Using PBE in the unnamed code, I compute the maximum zone-centre phonon frequency without LO shift of one candidate after another among 15 crystals of two elements until one is at 82.07 cm⁻¹ to within 20.00 cm⁻¹.

Known beforehand for all candidates: the mean atomic mass, as follows.

\begin{tabular}{lr}
\hline
candidate & mean atomic mass (u) \\
\hline
Al2Sn (Pnnm) & 57.6 \\
Tl2Te5 (I4/m) & 149.5 \\
ZnCu (Pmma) & 64.5 \\
SrHg (CsCl type) & 144.1 \\
AlIr (CsCl type) & 109.6 \\
NiS (NiAs type) & 45.4 \\
TaAu7 (Im-3m) & 195.0 \\
Ta3C2 (P6\_3/mmc) & 113.4 \\
La5In3 (P6\_3/mcm) & 129.9 \\
Nb2S5 (P2/m) & 49.4 \\
PdTe2 (Pa-3) & 120.5 \\
Hf3Ru2 (P6\_3/m) & 147.5 \\
MoSi2 (P6\_222) & 50.7 \\
SnO2 (Pbcn) & 50.2 \\
ZrO2 (Pca2\_1) & 41.1 \\
\hline
\end{tabular}

For crystals of two elements, earlier results suggest that when the mean atomic mass is higher, the maximum zone-centre phonon frequency without LO shift is mostly lower. That guides my next pick.

The first candidate is La5In3, and its maximum zone-centre phonon frequency without LO shift comes out as 115.91 cm⁻¹. Too high. I moved to SrHg, whose mean atomic mass is higher (144.1 u), and got 82.24 cm⁻¹. That matches 82.07 cm⁻¹ within tolerance, so I have my crystal.